# Finding the pressure that gives InTe (I4/mcm) the wanted density

The task is to find out at which pressure the density of InTe (I4/mcm) equals 7.616 g/cm³, within 0.080 g/cm³, using calculations with SevenNet-l3i5 in SevenNet 0.13.0. The available settings are 0, 2, 4, 6 and 8 GPa, and runs can only be done at these values.

The calculation at 0 GPa comes first and gives 5.933 g/cm³.

The value so far is too low. Since pressure raises the density, the next run uses 4 GPa, and it gives 6.977 g/cm³.

If we draw a straight line through the last two results, it hits the target at about 6.4 GPa. We run the nearest available setting, 6 GPa, and get 7.304 g/cm³.

With a straight line through the two latest results, we expect the target near 7.9 GPa. The nearest setting we have is 8 GPa, and there we get 7.588 g/cm³.

This result is within the tolerance, and we are done after four runs.